The aim is to find the biaxial strain in the (001) plane at which the mean nearest-neighbour distance of ScCu2 (I4/mmm) equals 2.6836 Å to within 0.0020 Å. Calculations were performed with PBE in VASP 6.6.1. Within this data set, the setting takes the values -1.6, -0.8, 0, +0.8 and +1.6 % only.

The initial calculation at 0 % yields 2.6931 Å. The result is too high. The side of the next step is fixed by the fact that stretching a crystal usually moves its atoms apart, and the run at -1.6 % gave 2.6684 Å. From a straight line through the previous two runs, the target is expected at about -0.62 %. The next run was therefore made at -0.8 % and gives 2.6827 Å. The run at -0.8 % gives 2.6827 Å, which meets the target of 2.6836 Å. The search required three runs.